Which of these 12 crystals of space group I-4 has a band gap of 7.3 eV, within 0.1 eV? To answer that, the candidates were calculated one at a time with optB88-vdW in CP2K. Earlier calculations give the mean nearest-neighbour distance for every candidate, listed here:

| candidate | mean nearest-neighbour distance (Å) |
|---|---|
| ZnAg2SiSe4 | 2.4364 |
| Zn2SiGeSb4 | 2.6578 |
| GaInAu2S4 | 2.4097 |
| BPO4 | 1.4891 |
| AlCu2BS4 | 2.0892 |
| Zn2SiGeAs4 | 2.4403 |
| Na2GaInS4 | 2.4563 |
| AlPS4 | 2.1120 |
| ZnCu2SiSe4 | 2.3905 |
| LaLuNb2S8 | 2.4002 |
| K2GaInS4 | 2.5475 |
| ScPS4 | 2.1456 |

Among crystals of space group I-4, a larger mean nearest-neighbour distance has mostly gone with a smaller band gap in earlier results. I used that to guide the choice.

I started with ScPS4, which gives 1.5 eV. This is less than the target, which points toward a smaller mean nearest-neighbour distance. BPO4, with 1.4891 Å, gives 7.3 eV. That is close enough to 7.3 eV, so the search stops with this crystal.